# Which of the crystals that contain manganese has the wanted longitudinal speed of sound

The task is to find which of 8 crystals that contain manganese has a longitudinal speed of sound of 5.796 km/s, give or take 0.100 km/s. Each candidate is calculated in turn with PET-OMat-S, using UPET. To guide the choice, the table below gives the mean atomic mass of each candidate, which is known in advance.

| candidate | mean atomic mass (u) |
|---|---|
| MnCrBiP (P3m1) | 87 |
| Mn6Co2CN (P4/mmm) | 47 |
| MnCoSb (I-4m2) | 79 |
| MnRhS4 (P2_1/c) | 48 |
| TaMn6Al3As3 (P-6m2) | 63 |
| Sr2MnS4 (I4/mmm) | 51 |
| ZrMn2SnO6 (R3) | 42 |
| MnCrSe2 (P-3m1) | 66 |

Earlier results for crystals that contain manganese show that those with a higher mean atomic mass mostly have a lower longitudinal speed of sound. This trend guides the choice among the candidates.

The first candidate is MnCrBiP, whose longitudinal speed of sound comes out at 3.623 km/s.

Too low, so we move to a lower mean atomic mass. The choice is TaMn6Al3As3, whose mean atomic mass is 63 u, and its result is 5.800 km/s.

This result is within the tolerance, and so this crystal is the answer to the search.